Search over biaxial strain in the (100) plane for a given mean nearest-neighbour distance of Si4SnC5 (I-4m2)

The question addressed here is at which biaxial strain in the (100) plane the mean nearest-neighbour distance of Si4SnC5 (I-4m2) comes to 1.90 Å, allowing a deviation of 0.01 Å. Calculations with PBEsol, run in VASP 6.6.1, are used to answer it. The settings available for runs are -3, -1.5, 0, +1.5 and +3 %, and each run uses exactly one of them.

The initial run is made at 0 % and gives 1.92 Å. The result up to here was too high. Given that stretching a crystal usually moves its atoms apart, the appropriate next setting was -1.5 %, and it gave 1.90 Å. With this the search was complete, since the result is within the tolerance.